## The in-plane stress of Li3Co2NiO6 (C2/m) as a function of the biaxial strain in the (001) plane

To determine the biaxial strain in the (001) plane at which Li3Co2NiO6 (C2/m) attains an in-plane stress of 3.513 GPa, within 0.400 GPa, a series of PET-OMat-S calculations was carried out in UPET 0.3.1. Only the settings -1.6, -0.8, +0.8 and +1.6 % can be examined, as the runs are restricted to these values.

A first run at +0.8 % produces 1.794 GPa. It is known that more stretching needs more tensile stress. As the result so far was too low, the search continued with +1.6 %, yielding 3.623 GPa. That result falls within the tolerance, which brought the search to an end. Interpolated between the runs, the setting for exactly 3.513 GPa lies at about +1.552 %.